Among 10 silicon interstitials, we seek one whose defect formation energy equals 5.155 eV within 0.100 eV. The defect formation energy is computed with r2SCAN in VASP, for a single candidate per run.

Previous calculations provide the maximum shift of a host atom of all candidates, and we summarise them in the table that follows.

```
candidate   crystal structure                             defect  max. shift of a host atom (Å)
BaSi2                  P4_332  Si interstitial, cell of 25 atoms                            1.3
MgSiAs2                 I-42d  Si interstitial, cell of 33 atoms                            0.7
CoNi3Si8                 Cmmm  Si interstitial, cell of 25 atoms                            0.3
Si5Ge7                     Pm  Si interstitial, cell of 25 atoms                            1.1
Zr3HfSi4S4               I4mm  Si interstitial, cell of 25 atoms                            0.2
Sr3CaSi8                  R32  Si interstitial, cell of 25 atoms                            1.3
SiC                    P6_3mc  Si interstitial, cell of 49 atoms                            0.2
Si3Ge5                  P-43m  Si interstitial, cell of 33 atoms                            0.1
Ti2PdIrSi4                 Pm  Si interstitial, cell of 33 atoms                            1.2
Si5Ge2SnC4                 Cm  Si interstitial, cell of 25 atoms                            1.1
```

For silicon interstitials, earlier results indicate that the defect formation energy is mostly lower when the maximum shift of a host atom is larger. The next candidate is chosen with this in mind. We begin with the Si interstitial in SiC. Result: 10.202 eV. The result is above the target. We therefore choose a candidate with a larger maximum shift of a host atom, namely the Si interstitial in BaSi2 (1.3 Å), and obtain 2.553 eV. The value falls short of the target. A candidate with a smaller maximum shift of a host atom is the Si interstitial in MgSiAs2 (0.7 Å), and its result is 3.223 eV. Since we are below the target, we move to a smaller maximum shift of a host atom. The Si interstitial in CoNi3Si8, at 0.3 Å, gives 5.155 eV. This value matches the target of 5.155 eV, so the crystal is the one sought, and we stop here.